For ScIn3O6 (R3), we look for the share of In replaced by Ga that gives a lattice parameter a of 5.361 Å, to within 0.020 Å. Each run is an r2SCAN calculation in VASP. We can carry out runs at 0, 33.3, 66.7 and 100 % and at no other settings.

Starting at 0 %, we find 5.472 Å.

Starting at an end of the range gave a value that was too high. That leaves a single direction to search in, and the next choice is 66.7 %. It yields 5.225 Å.

A straight line through the last two runs reaches the target at about 30 %. The nearest setting available is 33.3 %, which gives 5.352 Å.

The search is finished, since this value is close enough to 5.361 Å. It took three runs.